We look for the share of Hf replaced by Nb at which Hf2Au (I4/mmm) has a distance to the site's neighbours of 3.057 Å. A difference of 0.002 Å is allowed. The runs use PBE in VASP. Only a fixed set of settings can be used. These are 0, 5.56, 10 and 25 %.

We start at 0 %. The result is 3.101 Å. The first setting lies at the end of the range. Its value is too high. So the search continues on the one side that is left, with 10 %. This gives 3.080 Å.

We draw a straight line through the last two results. It meets the target near 21.0 %. We run at 25 %, the closest setting, and get 3.057 Å. This is close enough to 3.057 Å. The search ends after three runs.